The search covers 8 crystals of two elements. The goal is an orbital moment of the most magnetic element of 0.0669 μB, within 0.0030 μB. Each candidate is calculated in turn with PBEsol in the unnamed code.

Earlier calculations give the maximum atomic spin moment for each candidate. They are listed below.

| candidate | structure | max. spin moment of an atom (μB) |
|---|---|---|
| Mn3Sn | P6_3/mmc | 1.62 |
| FeCo | CsCl type | 2.74 |
| CoAg | R-3m | 1.80 |
| FeNi3 | Cu3Au type | 2.83 |
| Mn3Ga | P6_3/mmc | 1.01 |
| Mn3Al | P6_3/mmc | 1.00 |
| MnGa4 | Im-3m | 0.56 |
| FePt3 | P4/mmm | 3.27 |

The candidates are crystals of two elements. In earlier results for such crystals, a larger maximum atomic spin moment mostly went with a higher orbital moment of the most magnetic element. This rule guides the search.

1. The search starts with CoAg. The result is 0.0954 μB.
2. The value is too high. So the next pick is Mn3Al, whose maximum atomic spin moment is smaller, at 1.00 μB. It gives −0.0024 μB.
3. By a straight line through the last two results, the target lies near a maximum atomic spin moment of 1.57 μB. Mn3Sn comes closest among the rest (1.62 μB) and gives 0.0219 μB.

The expected range for the maximum atomic spin moment is 1.62 μB to 1.80 μB. It follows from the results so far and the rule that guided the search. No untried candidate lies inside it. The closest result was CoAg's, at 0.0954 μB. The search ends here.